Using PBE in Quantum ESPRESSO, we look for the pressure at which the lattice parameter a of Mn (Fmmm) comes to 2.745 Å, with a tolerance of 0.003 Å. The calculations are possible at 0, 5, 10, 15 and 20 GPa and at no other setting.

At 0 GPa, our first run yields 2.764 Å. So far the result is too high. We know that pressure usually shortens the lattice parameters. This points to 10 GPa, which yields 2.731 Å. We fit a straight line to the last two runs and find the target at roughly 5.8 GPa. Running at 5 GPa, the nearest available setting, gives 2.744 Å. The result falls within the tolerance, so no further run is needed.